### Locating the biaxial strain in its plane at which MnBi2Te4 (single layer) attains a given band gap

Calculations with PBE in SIESTA are used to locate the biaxial strain in its plane at which the band gap of MnBi2Te4 (single layer) reaches 0.82 eV to within 0.01 eV. Runs are limited to 0, +1, +2 and +3 %, and no intermediate settings are available.

We begin at 0 %, which gives 0.90 eV.

A value that is too high at the outermost setting leaves only one direction for the search. The next run therefore used +1 %, and the value obtained was 0.82 eV. With this, the target of 0.82 eV is met within the tolerance, and the search stops here.